### Selecting among crystals that contain platinum by density of states at the Fermi level

Which of 10 crystals that contain platinum has a density of states at the Fermi level of 0.45 states/eV per atom, within 0.01 states/eV per atom? We answer this by calculating the density of states at the Fermi level of one candidate after another with PBE+D3(BJ) in GPAW. The following table lists the volume per atom of the candidates, taken from earlier calculations.

```
candidate     structure  volume per atom (Å³)
PtTeSe             P3m1                  21.7
NbPtS4             P2/m                  18.8
NbPtSe2S2          P2/m                  20.4
PtTe2         CdI2 type                  23.9
VPtS4              P2/m                  17.4
PtMoTeSe3          P3m1                  20.9
PtSn2Te3SeS2       P3m1                  24.4
PtTeS             P-6m2                  20.5
PtSnSe4            C2/m                  22.8
TaPtS4             P2/m                  19.1
```

For crystals that contain platinum, earlier results indicate that the density of states at the Fermi level is mostly lower where the volume per atom is larger. This trend guides the search.

The first candidate is PtTeSe, with a calculated density of states at the Fermi level of 0.36 states/eV per atom.

The value is too low. We therefore turn to PtTeS, whose volume per atom is smaller at 20.5 Å³, and obtain 0.59 states/eV per atom.

Linear estimation from the last two results points to a volume per atom of about 21.2 Å³. We take PtMoTeSe3, whose volume per atom of 20.9 Å³ is the closest available, and obtain 0.44 states/eV per atom.

This crystal meets the target, and no further candidates are examined.